For MgAl2SiO6 (P-3m1), the biaxial strain in the (0001) plane giving a mean nearest-neighbour distance of 1.8233 Å within 0.0020 Å is located by calculations with PBEsol+D3(BJ) in SIESTA. Calculations are available only at the following settings: -3, -1.5, 0, +1.5 and +3 %.

The search starts at 0 %, with a result of 1.8034 Å.

It is known that stretching a crystal usually moves its atoms apart. As the value was too low, the search moved to +3 %, and the result was 1.8237 Å. The result agrees with the target of 1.8233 Å within the tolerance, so no further runs were made.